For HfB2 (P6/mmm), the maximum zone-centre phonon frequency without LO shift depends on strain along [0001] under uniaxial stress. The aim is a value of 821.1 cm⁻¹, within 0.8 cm⁻¹. The calculations are done with r2SCAN in VASP. The settings at which a calculation may be performed are restricted to 0, +1, +2 and +3 %.

The search begins at +2 %. There the value is 826.9 cm⁻¹. Too high so far. One point cannot show the trend. The next run is at +1 %, and it gives 821.3 cm⁻¹. The search ends at +1 %. The value there is 821.3 cm⁻¹, which meets the target.